At which biaxial strain in the (001) plane does the volume per atom of LaCN2Cl (P2_1/m) come to 16.15 Å³, to within 0.05 Å³? This question is addressed through PET-OMAD-S calculations carried out in UPET. Calculations can be carried out only at the following settings: 0, +1.5, +3 and +4.5 %.

The initial run was made at 0 % and produced 15.98 Å³. It is established that stretching a crystal usually gives it more volume. Given that the value so far is too low, the next setting to examine is +3 %, and its result is 16.53 Å³. A linear estimate from the last two results places the target at about +0.9 %. The run was made at +1.5 %, the closest setting available, and yielded 16.25 Å³. The available settings do not permit a result within the tolerance. The results for 0 % and +1.5 %, which are adjacent, bracket the target of 16.15 Å³ without either falling inside the tolerance. The setting +1.5 % comes nearest, with 16.25 Å³, and linear interpolation gives an estimate of about +0.9 % for the target.

A summary of every run described above follows, listed in the order in which the runs were completed.

| strain (%) | volume per atom (Å³) |
|---|---|
| 0 | 15.98 |
| 3 | 16.53 |
| 1.5 | 16.25 |